**Finding a target maximum zone-centre phonon frequency without LO shift among crystals that contain niobium**

Which of these 10 crystals that contain niobium has a maximum zone-centre phonon frequency without LO shift of 582.4 cm⁻¹, within 20.0 cm⁻¹? To find out, we calculate the maximum zone-centre phonon frequency without LO shift candidate by candidate, with MACE-MPA-0 in MACE. We already know the mean atomic mass of each crystal, and the table gives these values.

| candidate | structure | mean atomic mass (u) |
|---|---|---|
| NbW | CsCl type | 138.4 |
| TaNb4C5 | C2/m | 61.3 |
| TaNbAl2O8 | I-4 | 38.0 |
| Ba2ScNbSe6 | Fm-3m | 88.6 |
| Ta3Nb3V2N8 | P3m1 | 64.7 |
| TaNbH2O6 | C2/c | 37.2 |
| Ta2NbVC2 | P3m1 | 88.3 |
| TiNbO4 | P2_1 | 34.1 |
| Zr4Nb2CN5 | P-3m1 | 52.7 |
| KYNb2O6 | P4/mmm | 41.0 |

To choose among the candidates, we use a trend seen in earlier results for crystals that contain niobium: those with a higher mean atomic mass mostly show a lower maximum zone-centre phonon frequency without LO shift. Our starting candidate is NbW. Its maximum zone-centre phonon frequency without LO shift turns out to be 211.6 cm⁻¹. Since the value is too low, the next candidate should have a lower mean atomic mass. We take Ba2ScNbSe6, with 88.6 u, which gives 235.2 cm⁻¹. This is too low, so we turn to a crystal with a lower mean atomic mass: Ta3Nb3V2N8, whose mean atomic mass is 64.7 u. It gives 566.5 cm⁻¹. Since this falls within the tolerance, this crystal is the answer, found after three runs.